## Ga7InSe7S (P3m1): setting the minimum direct gap by changing the biaxial strain in the (0001) plane

The target is a minimum direct gap of 0.435 eV for Ga7InSe7S (P3m1), with a tolerance of 0.030 eV. The biaxial strain in the (0001) plane is varied, and each setting is calculated with PBEsol+D3(BJ) in SIESTA 5.4.2. All structures come from an earlier relaxation with r2SCAN+D3(BJ). Only the values 0, +1, +2 and +3 % can be sampled in the calculations.

The search begins at 0 %, which gives 0.872 eV. Run one used the outermost setting, and the value came out too high. The remaining settings are all on one side. The search moved to +1 %. This run gave 0.650 eV.

A linear estimate from the last two runs puts the target near +2.0 %. The closest setting is +2 %. It gives 0.449 eV. The result is within the tolerance, so the search stops. In total we made three runs.